### Search over the strain along [010] under uniaxial stress for a target density in Co2RhIr (Cm)

Objective: the strain along [010] under uniaxial stress at which Co2RhIr (Cm) has a density of 14.177 g/cm³, to within 0.010 g/cm³. Method: PBEsol as implemented in GPAW. Calculations are available only at the following settings: -2, -1, 0, +1 and +2 %.

At 0 %, the initial calculation yields 14.106 g/cm³. The current value is too low. Since stretching a crystal usually lowers its density, the next run uses -2 % and gives 14.256 g/cm³. From a straight line through the last two runs, the target lies at about -0.9 %. The run at -1 %, the closest available setting, gives 14.181 g/cm³. This lies within the tolerance, and the search ends.

The following table gives each run described above, in the order in which it was made.

| strain (%) | density (g/cm³) |
|---|---|
| 0 | 14.106 |
| -2 | 14.256 |
| -1 | 14.181 |